**The volume per atom of ZrHf4N5 (R-3m) as a function of biaxial strain in the (010) plane**

This section determines the biaxial strain in the (010) plane at which the volume per atom of ZrHf4N5 (R-3m) reaches 11.79 Å³, within 0.02 Å³. The answer is obtained from AM05 calculations in SIESTA 5.4.2. The available runs are restricted to the settings 0, +1, +2 and +3 %.

The initial run is made at 0 % and gives 11.50 Å³. As the current value is too low and stretching a crystal usually gives it more volume, the search moves to +2 %. The result there is 11.80 Å³. This lies within the tolerance, and the search is complete after two runs. The setting for exactly 11.79 Å³, interpolated between the runs, is about +1.93 %.